Among 8 crystals of space group Cmmm, I looked for one with a net spin moment per atom of 1.29 μB, within 0.05 μB, calculating one at a time with PBEsol in the unnamed plane-wave code. Earlier calculations already give the density of states near the Fermi level of every candidate, listed below.

```
candidate  DOS within 0.2 eV of the Fermi level (states/eV per atom)
VMnO4                                                           0.48
Co3Ir                                                           1.38
NbVO4                                                           0.57
Fe5Ni                                                           1.04
BaCu3O4                                                         0.32
ZrHf2VN4                                                        0.39
Mn2Co2N                                                         0.72
HfVO4                                                           0.58
```

To choose, I relied on what earlier results show for crystals of space group Cmmm: where the density of states near the Fermi level is higher, the net spin moment per atom is mostly larger too.

Starting with ZrHf2VN4, I got a net spin moment per atom of 0.12 μB. The value was below the target. Going to a higher density of states near the Fermi level meant Fe5Ni, at 1.04 states/eV per atom, which gave 1.92 μB. A straight line through the last two results puts the target at a density of states near the Fermi level of about 0.81 states/eV per atom. Of the candidates left, Mn2Co2N comes nearest (0.72 states/eV per atom), and it gave 1.32 μB. That puts it within the tolerance, so I stopped the search with this crystal.